# MnSnO3 (R-3): finding the biaxial strain in the (0001) plane that gives a chosen density

For MnSnO3 (R-3), the density depends on the biaxial strain in the (0001) plane. Runs with PBE in VASP are used to find where it equals 5.786 g/cm³, within 0.020 g/cm³. The settings open to calculation are -3, -1.5, 0, +1.5 and +3 %.

Starting at 0 %, we obtain 5.926 g/cm³. The value so far is too high. It is known that stretching a crystal usually lowers its density. The next setting is therefore +3 %, on the side this points to. It gives 5.756 g/cm³.

Since the target falls between the values at 0 % and +3 %, we try +1.5 %. The result is 5.840 g/cm³. Between the neighbouring settings +1.5 % and +3 %, the result passes the target of 5.786 g/cm³. Neither setting comes within the tolerance. The closest value belongs to +3 % and is 5.756 g/cm³. An estimate by straight-line interpolation gives about +2.5 % for the target.

The runs discussed so far are summarised in the table below, in the sequence in which they were performed.

| strain (%) | density (g/cm³) |
|---|---|
| 0 | 5.926 |
| 3 | 5.756 |
| 1.5 | 5.840 |